# Which crystal to pick among crystals that contain aluminium for a target band gap

Which of 15 crystals that contain aluminium has a band gap of 1.345 eV, within 0.100 eV? The band gap was calculated with SCAN in VASP, one candidate at a time.

For reference, here is the formation energy of every candidate, taken from previous calculations.

```
candidate	structure	formation energy (eV/atom)
La2ScAlO6	R-3	-3.816
InAlN2	R-3m	-0.563
AlH2F	P4/mmm	-1.313
Al6As3P2N	P31m	-0.704
AlGa2SbAs2	P3m1	-0.289
Al6Sb3As2P	P31m	-0.362
AlWO4	Cmmm	-2.693
Al5Sb2P3	R3m	-0.443
Ga3AlAs4	Pm-3m	-0.043
AlAuAsI	R3m	-0.339
AlGaCuAgTe4	I-4	-0.310
AlTlBi2	P4/mmm	0.265
InAlN2	P-4m2	-0.823
Nb3Al2Mo3	R32	-0.242
AlP	wurtzite	-0.747
```

Among crystals that contain aluminium, a higher formation energy has mostly gone with a smaller band gap in earlier results, and the search uses this.

1. The search begins with AlH2F, which gives 3.075 eV.
2. Above the target, so the search turns to a higher formation energy. For Ga3AlAs4, with a formation energy of -0.043 eV/atom, the result is 0.000 eV.
3. The last two results, joined by a straight line, suggest a formation energy of about -0.598 eV/atom. The nearest candidate still available is InAlN2 (R-3m) at -0.563 eV/atom. It gives 2.423 eV.
4. A linear estimate from the last two results points to a formation energy near -0.332 eV/atom. The closest remaining candidate is AlAuAsI, at -0.339 eV/atom, which yields 1.362 eV.

That settles it. This crystal is the one looked for, after four runs in total.